Our target is a band gap of 2.319 eV for Ge3N4 (P31c), with a tolerance of 0.010 eV. The setting we vary is the biaxial strain in the (10-10) plane, and each run uses PBEsol in Quantum ESPRESSO 7.5. Calculations are available only at the following settings: -2, -1, 0, +1 and +2 %.

Our first setting is 0 %. The result is 2.217 eV. The value is too low. With only one run we cannot tell the direction, so we try +2 % next and get 2.004 eV. Drawing a straight line through the last two results, we expect the target near -1.0 %. We run the closest available setting, -1 %, and get 2.286 eV.

That step helped but did not reach the target. A run further on, at -2 %, gives 2.323 eV. This meets the target within the tolerance, and the search is complete after four runs. If one interpolates between the runs, 2.319 eV itself falls at about -1.89 %.